This search goes through 11 crystals of space group Pm looking for a density of 3.73 g/cm³ within 0.30 g/cm³. The density of each candidate comes from a separate SevenNet-l3i5 calculation in SevenNet. The table below lists the mean atomic mass of each candidate, which is already known.

\begin{tabular}{lr}
\hline
candidate & mean atomic mass (u) \\
\hline
Ga4In2Sb5P & 95.69 \\
ScGa2BN4 & 31.41 \\
MgZn2Al2Si3N8 & 25.33 \\
ZnCd3Sn2O8 & 54.86 \\
Zn2Hg2Se3S & 100.11 \\
CoNiPt2Ge4 & 99.79 \\
Zr2HfTi3H6 & 42.55 \\
NiPt3Si2Ge2 & 105.67 \\
La2YAlO6 & 48.97 \\
NiAg4PdSn2 & 104.25 \\
Sr2TeSeO6 & 47.78 \\
\hline
\end{tabular}

For crystals of space group Pm, earlier calculations suggest that mean atomic mass and density tend to rise together. The choice of the next candidate follows this trend.

Our first calculation is for Ga4In2Sb5P, with a result of 5.28 g/cm³. We need to come down, so we try ZnCd3Sn2O8, whose mean atomic mass of 54.86 u is lower. The calculation gives 7.09 g/cm³. The result for ZnCd3Sn2O8 moved away from the target, against the rule of thumb, so mean atomic mass is clearly not the only thing that matters. We need to come down, so we try MgZn2Al2Si3N8, whose mean atomic mass of 25.33 u is lower. The calculation gives 3.93 g/cm³. That matches 3.73 g/cm³ within the tolerance, so this crystal is the one, found after three runs.